The question is which of 9 films that contain tungsten has a surface energy of 2.132 J/m², within 0.090 J/m². We calculate the surface energy with PET-OMAD-S in UPET 0.3.1, one candidate at a time.

Earlier calculations give us the mean nearest-neighbour distance for each candidate. They are collected here:

| candidate | crystal structure | film | mean nearest-neighbour distance (Å) |
|---|---|---|---|
| TiWO5(100) | Pmn2_1 | 9.5 Å | 1.793 |
| TiW(010) | Cmmm | 9.1 Å | 2.659 |
| HfWN2(11-20) | P-6m2 | 7.4 Å | 2.105 |
| TaNbW2(001) | C2/c | 6.9 Å | 2.694 |
| NbWSi4(100) | C2/m | 16.0 Å | 2.594 |
| W2CO(11-20) | P3m1 | 8.8 Å | 2.023 |
| TaWMo(010) | Fmm2 | 6.8 Å | 2.703 |
| TiWSi4(010) | Amm2 | 8.4 Å | 2.520 |
| WO3(100) | P4/ncc | 8.0 Å | 1.781 |

We can lean on what is known for films that contain tungsten. There, those with a larger mean nearest-neighbour distance have mostly shown a higher surface energy, and this guides the choice.

We start with TaWMo(010), and its surface energy comes out at 3.064 J/m².

The value is above the target, so we move to TiWSi4(010), with its smaller mean nearest-neighbour distance of 2.520 Å. It gives 2.056 J/m².

That's close enough to 2.132 J/m²: TiWSi4(010) comes out at 2.056 J/m², and we needed two runs.